Goal: find a crystal among 10 crystals of space group Pmmn with a maximum zone-centre phonon frequency without LO shift of 132.89 cm⁻¹ ± 20.00 cm⁻¹. Each candidate gets its own PET-OMAD-S run in UPET 0.3.1. Here is the mean nearest-neighbour distance for each candidate, taken from earlier calculations.

| candidate | mean nearest-neighbour distance (Å) |
|---|---|
| ZrTiGe2 | 2.6490 |
| HfTaSi2 | 2.6177 |
| Ag2PdSn | 2.7865 |
| CdSnSbI | 3.0612 |
| ZrTiC2 | 2.1982 |
| HfNb3Si4 | 2.5957 |
| HfTiN2 | 2.1474 |
| HfTiC2 | 2.1919 |
| ZrTiSi2 | 2.6051 |
| HfTa3Si4 | 2.5943 |

The choice leans on earlier results for crystals of space group Pmmn, where a larger mean nearest-neighbour distance has mostly meant a lower maximum zone-centre phonon frequency without LO shift.

I started with HfTiC2, which gives a maximum zone-centre phonon frequency without LO shift of 684.40 cm⁻¹. That's too high, so next is a crystal with a larger mean nearest-neighbour distance: Ag2PdSn, at 2.7865 Å. It gives 180.13 cm⁻¹. Too high. Going to a larger mean nearest-neighbour distance, I picked CdSnSbI (3.0612 Å), which gives 140.59 cm⁻¹. That matches the target of 132.89 cm⁻¹, and the search is done after three runs.